The question addressed is which number of layers gives Ge2CO2 (I-4m2) a minimum direct gap of 1.74 eV to within 0.01 eV. The answer comes from a series of PBE+D3(BJ) calculations in Quantum ESPRESSO 7.5. Runs are possible only at the following settings: 1, 2, 3 and 5 layers.

Starting at 5 layers, the workflow obtains 1.52 eV. With the starting setting at the edge of what is available and its result below the target, the search can only proceed in one direction. It moves to 2 layers, where the calculation returns 1.61 eV. Since the last change helped but fell short, the setting is pushed further to 1 layer. The result there is 1.74 eV. This result lies within the tolerance around the target of 1.74 eV, so the search stops here after three runs.